The question here is which strain along [0001] under uniaxial stress gives Al8BC5 (R-3m) a uniaxial stress of 5.103 GPa, within 0.500 GPa, and we settled it with PET-OMat-S calculations in UPET. The available runs are restricted to -1.6, -0.8, +0.8 and +1.6 %, and intermediate settings were not computed.

The search began at -1.6 %, where the value is -4.670 GPa. So far the result is too low. Because more stretching needs more tensile stress, the search continued with +0.8 % and obtained 2.447 GPa. The last two runs, joined by a straight line, suggest roughly +1.70 %, and the nearest setting we could use, +1.6 %, yields 4.837 GPa. This is within the tolerance, which ends the search after three runs.